The task was to find the biaxial strain in the (001) plane that brought the mean nearest-neighbour distance of ThSbTe (P4/nmm) to 3.2416 Å, within 0.0010 Å. Calculations were done with r2SCAN in VASP. The available runs covered 0, +0.5, +1 and +1.5 % and no other settings.

A first run at +1.5 % gave 3.2698 Å.

Because stretching a crystal usually moves its atoms apart, and the value so far was too high, we moved to +1 %. It gave 3.2618 Å.

Following a straight line through the previous two runs to about -0.26 %, we ran at the nearest setting, 0 %, and obtained 3.2422 Å.

The value was within the tolerance, which ended the search.